The question is at which share of Ge replaced by Si the mean nearest-neighbour distance of Co3NiGe2 (Pm) reaches 2.3665 Å, within 0.0030 Å. It is answered by calculations with r2SCAN in VASP. At settings other than 0, 25, 50, 75 and 100 %, no runs could be done.

The calculation at 25 % serves as a starting point and gives 2.3411 Å.

The result falls short of the target, and one run alone does not show which way the setting should change. A second run at 50 % gives 2.3260 Å.

The step was in the wrong direction. Going to the opposite side, at 0 %, gives 2.3648 Å.

This lies within the tolerance, and the search ends after three runs.